Among 12 crystals of space group P1 that contain nitrogen, we look for one with a bulk modulus of 144 GPa, within 4 GPa. The bulk modulus is calculated for one candidate at a time with PET-OMat-S in UPET 0.3.1. Earlier calculations already provide the formation energy of each candidate, as listed below.

| candidate | formation energy (eV/atom) |
|---|---|
| Mg3Si2Ge2SnN8 | −0.665 |
| Ga6As3PN2 | −0.296 |
| ZrHf2Si3N8 | −1.193 |
| YSc2InN4 | −1.317 |
| In4As2PN | −0.063 |
| Al3In2BN6 | −0.803 |
| MgZn3Si4N8 | −0.940 |
| YZn2InSi2N6 | −0.792 |
| Y2AlGa3N6 | −0.999 |
| Mg3ZnGe2Sn2N8 | −0.407 |
| Y2Ga9InN12 | −0.562 |
| YGa9In2N12 | −0.449 |

The choice of candidates is guided by what earlier results show for crystals of space group P1 that contain nitrogen: a higher formation energy usually comes with a lower bulk modulus.

We start with Al3In2BN6. Its bulk modulus is 183 GPa.

To bring the value down toward the target, we take YGa9In2N12, with a higher formation energy of −0.449 eV/atom. Its result is 146 GPa.

The value now falls within the accepted range around the target, so this is the crystal the search was after.